## Tuning the biaxial strain in the (0001) plane to reach a chosen volume per atom in VWSe2S2 (P3m1)

Take VWSe2S2 (P3m1). We change its biaxial strain in the (0001) plane until the volume per atom is 19.184 Å³, within 0.050 Å³. The calculations are rev-vdW-DF2, done in VASP 6.6.1. Nothing between the listed points is computed. The available settings are -1.2, 0, +1.2 and +2.4 %.

First try: 0 %. That gives 18.854 Å³. Right now we are too low. From physics, stretching a crystal usually gives it more volume. So the next run should use +1.2 %. That run gives 19.213 Å³. This meets the target 19.184 Å³ within the tolerance. No more runs are needed.